Among 13 crystals that contain chlorine, the one with a band gap of 6.236 eV, within 0.200 eV, was sought. The band gap was calculated for one candidate at a time at the r2SCAN level with VASP. The following table lists the candidates together with their formation energy, taken from earlier calculations.

\begin{tabular}{lrr}
\hline
candidate & structure & formation energy (eV/atom) \\
\hline
SrCl2 & Pnnm & -2.79 \\
Mg4AsBrCl4 & Amm2 & -1.63 \\
VCl2 & fluorite & -1.12 \\
Na2PbClF6 & Fm-3m & -1.83 \\
AgCl & zinc blende & -0.57 \\
CsLi2Cl3 & Cmcm & -2.14 \\
KLiSn4Cl10 & I422 & -1.34 \\
RbKSr2Cl6 & Cmmm & -2.56 \\
Cs2NaLaCl6 & Fm-3m & -2.47 \\
K2InAuCl6 & Fm-3m & -1.42 \\
CsRbPdBrCl5 & Imm2 & -1.40 \\
Cs3P2Br4Cl5 & P1 & -1.34 \\
Rb2PbCl6 & Fm-3m & -1.55 \\
\hline
\end{tabular}

Candidates were selected with the help of earlier results for crystals that contain chlorine, which show that a higher formation energy mostly coincides with a smaller band gap. The first candidate was Mg4AsBrCl4, for which a band gap of 3.021 eV was obtained. The result lay below the target. Accordingly, a candidate with a lower formation energy was selected, namely Cs2NaLaCl6 (-2.47 eV/atom), which gave 5.406 eV. A straight line through the last two results put the target at a formation energy of about -2.76 eV/atom. Of the candidates left, SrCl2 came nearest, at -2.79 eV/atom, and gave 6.066 eV. This crystal is therefore the one that was sought, and the search was ended.